We seek the biaxial strain in the (0001) plane at which the density of CaAgGe (P-62m) comes to 5.63 g/cm³, within 0.01 g/cm³. Each run is a calculation with r2SCAN in GPAW. Calculations can be run only at the settings 0, +0.5, +1 and +1.5 %.

The search starts at 0 %, where the value is 5.70 g/cm³. The value so far is too high. It is known that stretching a crystal usually lowers its density. The next setting is therefore +0.5 %, on the side this points to. It gives 5.66 g/cm³. A linear estimate from the last two runs puts the target near +0.88 %. We run at +1 %, the closest available setting, and obtain 5.63 g/cm³. The result falls within the tolerance around the target. The search is complete after three runs.